## Search of crystals that contain tungsten for a wanted mean nearest-neighbour distance

Here the task is to pick, out of 14 crystals that contain tungsten, one whose mean nearest-neighbour distance is 2.38 Å, within 0.03 Å. Each candidate is run separately with SOGGA in VASP.

Below is the mean atomic mass of each candidate, which is known in advance.

```
candidate         mean atomic mass (u)
Nb5Co4W (P4/mmm)                 88.41
WS3 (ReO3 type)                  70.00
AlWSe2S2 (Cmmm)                  72.15
Ru2WMo (P4/mmm)                 120.48
W2S5O (I4/mmm)                   68.00
CuWO4 (P-1)                      51.90
WSi3O8 (Immm)                    33.01
AlWSeS3 (Amm2)                   64.33
Rh2WMo (P4/mmm)                 121.40
Pt3Ru3W2 (P-6m2)                157.02
WO2 (rutile)                     71.95
Ta3W (Fm-3m)                    181.67
W3SiO8 (Immm)                    58.97
BaWMoO6 (P312)                   57.01
```

The choice is guided by a trend seen in earlier results for crystals that contain tungsten: a higher mean atomic mass mostly goes with a larger mean nearest-neighbour distance.

I began with Ru2WMo and got a mean nearest-neighbour distance of 2.72 Å.

That is too high, so a crystal with a lower mean atomic mass comes next: Nb5Co4W, whose mean atomic mass is 88.41 u. It gives 2.64 Å.

To bring the value down, W3SiO8 is next, as its mean atomic mass is lower (58.97 u). The result is 1.86 Å.

The last two results, joined by a straight line, reach the target at a mean atomic mass of about 78.60 u. So next is AlWSe2S2, with 72.15 u, giving 2.38 Å.

It falls within the tolerance, so the crystal has been found.